Selecting from crystals that contain tellurium by formation energy

The target is a formation energy of -0.392 eV/atom, with a tolerance of 0.030 eV/atom. We compute candidates from 14 crystals that contain tellurium one after the other, using PBE+D3(BJ) in the unnamed code.

For each candidate we already know the mean atomic mass, given below:

| candidate | mean atomic mass (u) |
|---|---|
| Al6In2Te2Se3S3 (P3m1) | 61.2 |
| TaReTeS3 (P3m1) | 98.5 |
| ScInTe3 (P3m1) | 108.5 |
| KAlTe2 (Amm2) | 80.3 |
| Ga9In3Te2SeS9 (P31m) | 66.4 |
| Al8Te2Se3S3 (P3m1) | 50.3 |
| NbCoTe2 (P2_1/c) | 101.8 |
| Bi2Sb4Te9 (C2/m) | 136.9 |
| TiWTe2S2 (P3m1) | 91.8 |
| V2TeS3 (P3m1) | 54.3 |
| HfPt2Te6 (C2/m) | 148.2 |
| ZrTeSe (C2/m) | 99.3 |
| NbTe2 (CdI2 type) | 116.0 |
| WMoTe4 (P-6m2) | 131.7 |

The choice follows a trend seen in earlier results for crystals that contain tellurium. Those with a higher mean atomic mass mostly also have a higher formation energy. The search opens with Al6In2Te2Se3S3. Its formation energy is -0.551 eV/atom. This is too low, so we take a crystal with a higher mean atomic mass next: KAlTe2, whose mean atomic mass is 80.3 u. It gives -0.466 eV/atom. The last two results define a line that meets the target at a mean atomic mass of roughly 96.9 u. We choose TaReTeS3, with 98.5 u, and get -0.679 eV/atom. The rule of thumb fails for TaReTeS3, so more than the mean atomic mass matters here. We go on with the search. Since the result is too low, we go to a higher mean atomic mass: Bi2Sb4Te9, at 136.9 u, gives -0.160 eV/atom. A straight line through the two latest results points to a mean atomic mass near 119.7 u. Of the candidates left, NbTe2 (116.0 u) fits best. It gives -0.420 eV/atom. This crystal matches the target of -0.392 eV/atom, and the search stops after five runs.